## Pressure required for a chosen band gap in ZrHf3O8 (Cmmm)

Target: a band gap of 4.01 eV for ZrHf3O8 (Cmmm), to within 0.01 eV, by varying the pressure. Calculations were done with r2SCAN in VASP. Calculations can only be run at the following settings: 0, 2.5, 5 and 7.5 GPa.

At 0 GPa the result is 3.99 eV. Starting from an extreme setting gave a value below the target. That leaves only the settings on one side, and 2.5 GPa comes next, at 4.02 eV. That falls within the tolerance, which ends the search after two runs. An interpolation puts exactly 4.01 eV at about 1.67 GPa.